Of 9 crystals of space group P-4m2, we looked for one with a bulk modulus of 53.7 GPa to within 2.0 GPa, calculating the bulk modulus with WC in SIESTA for one candidate at a time. The table below lists the volume per atom of each candidate from earlier calculations.

| candidate | volume per atom (Å³) |
|---|---|
| SiGe3 | 22.57 |
| TlCuS2 | 22.30 |
| Ga3CuP2Te2 | 23.84 |
| MgZnCd2O4 | 14.00 |
| CuAgI2 | 29.74 |
| Ga3CuP2Se2 | 21.33 |
| Si3Ge | 21.04 |
| HgCdSe2 | 29.27 |
| In2BiAs | 33.40 |

Among crystals of space group P-4m2, earlier results had shown that the bulk modulus was mostly lower where the volume per atom was larger. We used this to pick candidates.

The bulk modulus of MgZnCd2O4, the first candidate, was 116.7 GPa. This was too high, so the next candidate had a larger volume per atom: CuAgI2, at 29.74 Å³. It gave 44.2 GPa. The linear estimate pointed to a volume per atom of about 27.68 Å³. Among the remaining candidates, HgCdSe2 was nearest with 29.27 Å³, and it gave 53.9 GPa. This was the crystal the search had been looking for, found after three runs.